### Dependence of the density of SrTi2PbO6 (P4/mmm) on biaxial strain in the (001) plane

The biaxial strain in the (001) plane at which SrTi2PbO6 (P4/mmm) has a density of 6.658 g/cm³ (tolerance 0.010 g/cm³) is determined from a series of PET-MAD-S 1.6 calculations with UPET. Calculations are available only at -0.75, 0, +0.75 and +1.5 %.

The first run, at 0 %, gives 6.721 g/cm³. It is known that stretching a crystal usually lowers its density. As the value so far is too high, the search continued with +1.5 %. The result was 6.591 g/cm³. A straight line through the last two runs reaches the target at about +0.73 %. The nearest available setting is +0.75 %, which gives 6.656 g/cm³. The deviation from the target 6.658 g/cm³ is within the tolerance, so the search stops here.